I looked for a crystal among 13 crystals that contain selenium with an effective electron mass of 0.794 mₑ within 0.030 mₑ, calculating one candidate at a time with LDA in Quantum ESPRESSO. The geometries come from a prior relaxation with PBEsol.

Earlier calculations already give the minimum direct gap of every candidate. They are listed below.

| candidate | structure | minimum direct gap (eV) |
|---|---|---|
| CdSe2O5 | C2/c | 3.21 |
| CsSb2Se4 | P-1 | 1.17 |
| MgCdSe2 | P3m1 | 1.14 |
| Zn3Te2Se | I-4m2 | 0.91 |
| AlGaCu2Se4 | I-4 | 0.41 |
| Zn4SeS3 | Pm | 1.64 |
| NaLaSe2 | R-3m | 2.54 |
| Cd2SeS | P-4m2 | 0.51 |
| Be5CdSe6 | P3m1 | 1.34 |
| ZnCdSe2 | P3m1 | 0.48 |
| MgSe2O5 | C2/c | 3.46 |
| Zn2SeS | P-4m2 | 1.42 |
| ZnCd2SeS2 | P3m1 | 0.46 |

Among crystals that contain selenium, a larger minimum direct gap has mostly gone with a larger effective electron mass in earlier results. That guided the choice here. The search begins with Be5CdSe6, whose effective electron mass is 0.322 mₑ. The value is too low, so a larger minimum direct gap is needed. Zn4SeS3, at 1.64 eV, gives 0.145 mₑ. Against the rule of thumb, Zn4SeS3 moved the value away from the target. The minimum direct gap evidently does not decide alone. I continued from there. Since the value is too low, the next choice is CdSe2O5, whose minimum direct gap is larger at 3.21 eV. The result is 0.803 mₑ. This is the crystal in question. The search is finished after three runs.